Among 11 crystals that contain zinc, one with a volume per atom of 24.24 Å³ (tolerance 0.40 Å³) is sought. Each candidate is calculated in turn with LDA in CP2K.

Each candidate's mean atomic mass is known beforehand and given below.

```
candidate,structure,mean atomic mass (u)
ZnSnO3,R-3,46
Zn6Te4SeS,P-4m2,84
Zn5CdAs4,P-42m,74
CaZn2O3,P3m1,36
ZnCdBr2Cl2,Cm,68
Zn2Cd4Se3S3,P3m1,76
MgZnCd2O4,R3m,47
ZnSnAsP,P3m1,72
Mg2ZnS3,I-4m2,35
ZnAl,Cmmm,46
ZnIn2S4,P6_3mc,60
```

For crystals that contain zinc, earlier results link a higher mean atomic mass mostly to a larger volume per atom. The next candidate is picked accordingly.

The first run, for MgZnCd2O4, gives 13.60 Å³.

Too low. Next is Zn6Te4SeS, whose mean atomic mass is higher (84 u). Result: 24.84 Å³.

To come down, the search turns to a lower mean atomic mass: Zn2Cd4Se3S3 (mean atomic mass 76 u) yields 23.97 Å³.

So this crystal is the one sought.